We searched 9 crystals that contain tellurium for a mean nearest-neighbour distance of 2.568 Å (tolerance 0.020 Å), calculating one candidate after another with PET-OMat-S in UPET. The candidates with their known mean atomic mass:

```
candidate           mean atomic mass (u)
AgTe (Pnma)                       117.73
Bi3SbTe5Se (Cm)                   146.57
Pb4Te3S (C2/m)                    155.46
Ba2MgTeO6 (Fm-3m)                  52.26
CdAg2SnTe2Se2 (C2)                107.50
LuTe (WC type)                    151.28
Ba2HfTe4 (I4/mmm)                 137.65
Rh3Te8 (R-3)                      120.87
VCr2Te4 (C2/m)                     95.05
```

The choice is guided by earlier results for crystals that contain tellurium: in these, a higher mean atomic mass usually comes with a larger mean nearest-neighbour distance.

First up is Ba2HfTe4: its mean nearest-neighbour distance comes out at 3.005 Å. Above the target, hence a lower mean atomic mass: VCr2Te4, with 95.05 u, gives 2.745 Å. The result is above the target, so we moved to Ba2MgTeO6, whose mean atomic mass is lower at 52.26 u. It gives 2.174 Å. The closest result was 2.745 Å, obtained for VCr2Te4. That is not close enough, as the results and the guiding rule indicate a mean atomic mass between 52.26 u and 95.05 u, and no candidate left untried lies in that range. The search therefore closes without a result.